Screening crystals of three elements by Young's modulus

The runs below search 12 crystals of three elements for one with a Young's modulus of 360.1 GPa, within 10.0 GPa. Candidates are taken in turn, and each is calculated with MACE-MPA-0 in MACE.

Earlier calculations give the volume per atom of each candidate, and these values are listed in the following table.

| candidate | volume per atom (Å³) |
|---|---|
| FeCo2Ni2 (C2/m) | 11.1 |
| NbCo2Ir (P4/mmm) | 13.2 |
| Fe2CoNi (Pmmm) | 11.5 |
| Ba3ZnO (Pm-3m) | 33.3 |
| Nb2CoCu (P4/mmm) | 14.8 |
| HfWTe8 (P422) | 30.1 |
| RuMo2N3 (Cmc2_1) | 9.8 |
| CuRh2Te4 (spinel) | 24.2 |
| TiTa2Co9 (R3m) | 12.1 |
| Fe3RuW2 (Ama2) | 12.8 |
| GaNi2As (Pmn2_1) | 13.9 |
| Zr2Ta5C7 (C2/m) | 11.6 |

Since earlier results for crystals of three elements show that those with a larger volume per atom mostly have a lower Young's modulus, the volume per atom served as a guide in choosing the next candidate. Calculating CuRh2Te4 first yields a Young's modulus of 60.2 GPa. Since the value lies below the target, the search moves to a smaller volume per atom and takes RuMo2N3 (9.8 Å³), which yields 360.8 GPa. This crystal is the one that was looked for, and the search stopped here.